The shear strain between [1-100] and [11-20] is sought at which the maximum zone-centre phonon frequency without LO shift of C (P6_3/mmc) comes to 1623 cm⁻¹, to within 1 cm⁻¹. Runs use r2SCAN+rVV10 with the unnamed code. Calculations are available only at 0, +1.12, +2.25 and +3.38 %.

The search begins at 0 % with a result of 1605 cm⁻¹. A value below the target at the end of the range leaves only one direction open. The run with +2.25 % comes next and gives 1617 cm⁻¹. The last two results, joined by a straight line, point to about +3.4 %. At +3.38 %, the nearest setting, the result is 1624 cm⁻¹. This value is close enough to 1623 cm⁻¹, so no further runs are needed. Total: three runs.

All runs described above are listed below in the order in which they were made.

| strain (%) | max. phonon at Γ, no LO shift (cm⁻¹) |
|---|---|
| 0 | 1605 |
| 2.25 | 1617 |
| 3.38 | 1624 |